Here we have 12 crystals that contain boron. We want one whose band gap is 1.977 eV, give or take 0.200 eV. The runs use PBE0@PBE in GPAW, one candidate at a time. We did not relax the structures again. They had been relaxed with PBEsol before.

Each candidate's mean atomic mass is known in advance. It is listed below.

```
candidate   structure  mean atomic mass (u)
GaBO3            R-3c                    26
BP           wurtzite                    21
Al4BSb3As2         Cm                    63
BNO4              I-4                    15
GaInB2N4         Amm2                    33
Al3Ga2BN6          Cm                    26
Y2GaBN4          P3m1                    39
Al5BN6             R3                    19
AlGaB2P4        P-42m                    30
GeB12C2            Cm                    15
B3AsP2           P3m1                    28
InBN2            P3m1                    38
```

Earlier results for crystals that contain boron show a pattern. Those with a higher mean atomic mass mostly have a smaller band gap. We use this to choose the next candidate. The search begins with GaBO3, which gives 6.819 eV. The result is too high. A crystal with a higher mean atomic mass should help. We choose Al4BSb3As2, at 63 u, and get 1.954 eV. It is within the tolerance, so the search ends with this crystal.